We look for the biaxial strain in the (0001) plane that brings the volume per atom of ScInN2 (R-3m) to 12.54 Å³ within 0.04 Å³, using PBE in CP2K 2026.2. Only -2, -1, 0, +1 and +2 % are available as settings for the runs.

The search begins at 0 %, which gives 12.34 Å³.

We know that stretching a crystal usually gives it more volume. With the current value too low, this points to +1 %, which yields 12.52 Å³. With this run the target 12.54 Å³ is met within the tolerance. The search is complete after two runs.